Among 14 crystals of space group P6_3/mmc, one with a heat capacity at 300 K of 23.85 J/(K·mol of atoms) to within 0.30 J/(K·mol of atoms) is sought. Each candidate in turn is calculated with PET-OMAD-S in UPET. Below, each candidate is listed with its mean atomic mass, which is already known.

```
candidate  mean atomic mass (u)
InAuO2                     85.9
KZnP                       45.2
KZnSb                      75.4
K3As                       48.1
Ag                        107.9
CoAgO2                     49.7
GaInO3                     46.5
InCuO2                     52.6
Pd                        106.4
GaCuO2                     41.3
KNbS2                      49.0
Ti2Sn                      71.5
SrLiP                      41.8
AlCuO2                     30.6
```

Earlier results for crystals of space group P6_3/mmc show that those with a higher mean atomic mass mostly have a higher heat capacity at 300 K. This relation guides the choice among the candidates. The search starts with KZnSb, which gives 25.02 J/(K·mol of atoms). This is too high, so a crystal with a lower mean atomic mass comes next: Ti2Sn, with a mean atomic mass of 71.5 u. It gives 23.83 J/(K·mol of atoms). The value matches 23.85 J/(K·mol of atoms) within the tolerance, so this is the crystal sought.